At which pressure does NaLaHf2O6 (P4/mmm) reach a lattice parameter a of 4.0417 Å, within 0.0030 Å? We settle this with PBE calculations done in CP2K. We can run the calculation at 0, 3, 6 and 9 GPa, but not at settings between these values.

The search begins at 0 GPa, with a result of 4.0649 Å. Our current value was too high. Physics helps here: pressure usually shortens the lattice parameters. That fixes the side of the next setting, 3 GPa, and the run there gave 4.0406 Å.

This lies close enough to the target value of 4.0417 Å, so no further runs are needed. If we interpolate between the runs, the setting for exactly 4.0417 Å comes out near 2.86 GPa.